## Screening crystals that contain sulfur for a given effective hole mass

Among 11 crystals that contain sulfur, a crystal with an effective hole mass of 0.594 mₑ is sought, with a tolerance of 0.040 mₑ. Each candidate is calculated in turn, using TASK in VASP 6.6.1. Structural relaxation preceded these calculations and was done with r2SCAN.

The table below lists the band gap for each candidate. The values come from earlier calculations.

```
candidate           band gap (eV)
Mg2Zn3TeS4 (R3m)              1.7
Mg3Zn3Se2S4 (P3m1)            3.4
Na3AsS4 (I-42m)               3.3
Ga2Se2S (Imm2)                2.6
AlCdSbS (R3m)                 1.4
MgCd2Se2S (P3m1)              1.4
Sn2Se3S (C2)                  2.5
Zn3HgS4 (P3m1)                2.1
Ag2HgSnS4 (Ama2)              0.4
CuSiBiS (R3m)                 0.7
TiSnS4 (I-4)                  1.6
```

Within crystals that contain sulfur, earlier results show a trend. Those whose band gap is larger mostly have an effective hole mass that is larger. This trend guides which candidate is taken next.

The search starts with Ag2HgSnS4, which gives 0.392 mₑ. A result that is too low calls for a larger band gap. The candidate CuSiBiS has 0.7 eV. It yields 0.217 mₑ. The result for CuSiBiS moved away from the target, against the rule of thumb. The band gap is therefore not all that counts. Being below the target, this calls for a candidate with a larger band gap. AlCdSbS, at 1.4 eV, gives 0.266 mₑ. Since the result is too low, Zn3HgS4 is chosen next for its larger band gap of 2.1 eV. It yields 0.620 mₑ. With this result, the target of 0.594 mₑ is met within the tolerance. The crystal sought has thus been found.